### How biaxial strain in the (100) plane controls the volume per atom of HfTi7Si8 (Fmmm)

The task: find the biaxial strain in the (100) plane at which the volume per atom of HfTi7Si8 (Fmmm) comes to 14.794 Å³, within 0.020 Å³. The runs use PBEsol in VASP 6.6.1. For this search, the available settings are 0, +1, +2 and +3 %. Values in between cannot be calculated.

Run one is at +1 %. It yields 14.651 Å³. We know that stretching a crystal usually gives it more volume. The current value is too low. This points to +2 % as the next setting. The result is 14.803 Å³. The search ends at +2 %. Its value of 14.803 Å³ lies within the tolerance. Total: two runs.